### Going through crystals of four elements to hit a chosen volume per atom

We're looking among 15 crystals of four elements for one with a volume per atom of 8.7 Å³, to within 0.7 Å³. We work through them one by one, using PET-OMAD-S+D3(BJ) in UPET. Here's the mean atomic mass of each candidate, which we already know:

| candidate | mean atomic mass (u) |
|---|---|
| Al5In2As6P (Cm) | 60 |
| InCd2AuSe4 (I-42m) | 107 |
| Sr2TaBiO6 (Pmm2) | 66 |
| WMoTeS3 (P3m1) | 84 |
| Hf2GeSnO8 (Immm) | 56 |
| WSi2GeO8 (Pm) | 37 |
| AlGaInP3 (Imm2) | 51 |
| AlInAsP (R3m) | 62 |
| Zn3GaBN4 (Cc) | 37 |
| Sr2HfTiO6 (I4/m) | 50 |
| Cs2SnPbCl6 (P4/m) | 80 |
| KLi4NbO5 (P-1) | 22 |
| In6Sb2AsP3 (P31m) | 92 |
| Y2Sc4InN7 (I4mm) | 41 |
| Al2In5As6N (Imm2) | 78 |

Earlier results for crystals of four elements show that those with a higher mean atomic mass mostly have a larger volume per atom. We can use that to guide the choice. We begin with Al2In5As6N and get a volume per atom of 23.8 Å³. Too high. Next is WSi2GeO8, whose mean atomic mass is lower at 37 u, and it gives 8.9 Å³. That's within the tolerance of the target, so we have found our crystal.